## Density of Ga2O3 (C2/m) as a function of strain along [010] under uniaxial stress

This section finds the strain along [010] under uniaxial stress giving Ga2O3 (C2/m) a density of 5.933 g/cm³, within 0.004 g/cm³, using LDA calculations in CP2K. The data set contains runs at 0, +1.2, +2.4 and +3.6 % and at no other settings.

Run 1: +3.6 %, result 5.902 g/cm³. +1.2 % is chosen next. The value so far is too low, and stretching a crystal usually lowers its density. The run with +1.2 % gives 5.961 g/cm³. Fitting a straight line to the last two results puts the target near +2.3 %. The run at +2.4 %, the closest available setting, gives 5.931 g/cm³. That lies within the tolerance, so no further runs are made.